You wanted to know at which biaxial strain in the (0001) plane CoCu (P3m1) has a density of 9.107 g/cm³, to within 0.020 g/cm³. I ran MACE-MPA-0 in MACE at several settings to find out. Only -1.5, -0.75, 0, +0.75 and +1.5 % are available as settings for these runs.

The first run, at 0 %, gave 8.910 g/cm³.

With the current value too low, and given that stretching a crystal usually lowers its density, the sensible next step was -0.75 %. It produced 9.008 g/cm³.

Going by a straight line through the last two points, about -1.51 % should hit the target. The nearest setting, -1.5 %, gave 9.107 g/cm³.

This lands close enough to the target of 9.107 g/cm³, and the search ended after three runs.